We look for the strain along [11-20] under uniaxial stress at which AlBP2 (R3m) has a volume per atom of 15.573 Å³. A deviation of up to 0.020 Å³ is accepted. The calculations use LDA in SIESTA. The available settings are limited to -2, -1, 0, +1 and +2 %.

We begin with a run at +2 %. This gives 15.864 Å³. The last value was too high. It is known that stretching a crystal usually gives it more volume. We therefore try 0 %. With this setting the result is 15.669 Å³. A linear estimate from the last two runs puts the target near −1.0 %. The closest setting that can be used is −1 %. The run there gives 15.567 Å³. The result lies within the tolerance. The search took three runs in total.